A target density among crystals of three elements

The aim is to find, among 11 crystals of three elements, one with a density of 6.20 g/cm³, within 0.20 g/cm³. Candidates are calculated one by one with PBE+D3(BJ) in GPAW 26.7.0.

The mean atomic mass of each candidate is already known:

```
candidate     structure  mean atomic mass (u)
Ga2CdSe4            I-4                    81
TiTeS              P3m1                    69
ZrTeSe           P6_3mc                    99
SnPb3O4              Pm                   101
ReTeSe             P3m1                   131
W2Se3S             P3m1                   106
GaInTe2           P-6m2                   110
CeSeO      half-Heusler                    78
Hf3WSe8            Pmm2                   113
TaAsF              P3m1                    92
P2Se2O           P4/nmm                    47
```

Among crystals of three elements, a higher mean atomic mass has mostly gone with a higher density in earlier results. The choice follows this trend. The first candidate is W2Se3S, with a density of 9.19 g/cm³. Above the target. TiTeS has a lower mean atomic mass, 69 u, and gives 5.31 g/cm³. A linear estimate from the last two results gives a mean atomic mass of about 77 u. The closest remaining candidate is CeSeO, with 78 u. It gives 6.34 g/cm³. This is the crystal that was looked for, so the search ends.